Among 11 crystals of space group Cmmm, we seek one whose bulk modulus is 273.00 GPa, within 5.00 GPa. Calculations with rigid-ion Morse in LAMMPS check the candidates one at a time. Past calculations have worked out the mean nearest-neighbour distance for each of these crystals. The table below collects them.

```
candidate   mean nearest-neighbour distance (Å)
TiGeO4                                   1.9065
ZrSnO4                                   2.0581
Ba2CaSn3O9                               2.2052
SiGeSn2O8                                1.8721
Ba3Ti2SnO9                               2.1626
Ba2SrZr3O9                               2.2613
ZrSiO4                                   1.8456
GeSnO4                                   1.9142
SrCaZr2O6                                2.1854
Zr3GeO8                                  1.9869
ZrGeO4                                   1.9200
```

For crystals of space group Cmmm, earlier results point one way. When the mean nearest-neighbour distance is larger, the bulk modulus is mostly lower. That helps decide which candidate to try. For Ba2SrZr3O9, the first candidate, the bulk modulus is 180.67 GPa. Too low. Zr3GeO8 has a smaller mean nearest-neighbour distance, namely 1.9869 Å, so it comes next. It gives 265.38 GPa. Draw a straight line through the last two points. It reaches the target at a mean nearest-neighbour distance of roughly 1.9622 Å. ZrGeO4, at 1.9200 Å, is the closest match left. It gives 274.65 GPa. The search ends with ZrGeO4. Its value of 274.65 GPa matches the target of 273.00 GPa.